This search went through 12 crystals that contain barium to find one with an elastic constant C11 of 268 GPa, within 6 GPa, with the elastic constant C11 obtained for each candidate in turn from PET-MAD-S 1.6 calculations in UPET 0.3.1. The table below gives the volume per atom for each candidate, taken from calculations made earlier.

| candidate | volume per atom (Å³) |
|---|---|
| BaCaCl2F2 (R-3m) | 23.74 |
| BaAgBi (P6_3/mmc) | 33.36 |
| BaBi2 (P6/mmm) | 40.11 |
| Ba2MgCl6 (P-3m1) | 28.98 |
| BaSrF4 (R-3m) | 17.99 |
| Ba2VGaO6 (Fm-3m) | 12.29 |
| BaLi4La (F-43m) | 30.09 |
| BaSr4Al9 (R-3m) | 25.68 |
| BaLiBi (P-6m2) | 33.85 |
| BaPd2CS (P4mm) | 18.81 |
| BaSrLi2Cl6 (P4/mmm) | 22.30 |
| Ba2Hf2H3N3 (P-4m2) | 14.95 |

Earlier results for crystals that contain barium showed that those with a larger volume per atom mostly had a lower elastic constant C11, and this guided the choice of candidates.

First, BaBi2 was calculated, giving an elastic constant C11 of 58 GPa. The value fell short of the target, so the search turned to a crystal with a smaller volume per atom, Ba2Hf2H3N3 at 14.95 Å³. The result was 194 GPa. The result was below the target, and we moved to a smaller volume per atom with Ba2VGaO6 (12.29 Å³), which gave 265 GPa. This was the crystal we had been looking for, and the search ended there.